This entry searches 11 crystals that contain barium for one with a minimum direct gap of 2.30 eV, allowing 0.06 eV. I calculate candidates in turn with B3LYP, using PySCF. These calculations start from structures relaxed earlier with PBEsol. For all candidates the mean atomic mass is known in advance:

```
candidate,mean atomic mass (u)
Ba3SnS4 (Pm-3m),82
BaAlGeH (P3m1),59
K3BaSe2Cl (P4/mmm),64
BaSe (rock salt),108
K3BaSe2I (P4/mmm),77
Ba3GeS4 (Pm-3m),77
BaS (rock salt),85
K3BaSe2Br (P4/mmm),70
Ba3PbS4 (Pm-3m),93
BaHfS3 (cubic perovskite),82
BaHfS3 (P4mm),82
```

For crystals that contain barium, those whose mean atomic mass is higher have mostly had a minimum direct gap that is larger as well, according to earlier results. That guides which candidate comes next. First candidate: BaS, with a minimum direct gap of 3.76 eV. That is too high, so the next candidate should have a lower mean atomic mass: BaAlGeH, with 59 u. It gives 2.27 eV. So this is the crystal that fits the target of 2.30 eV. The search ends after two runs.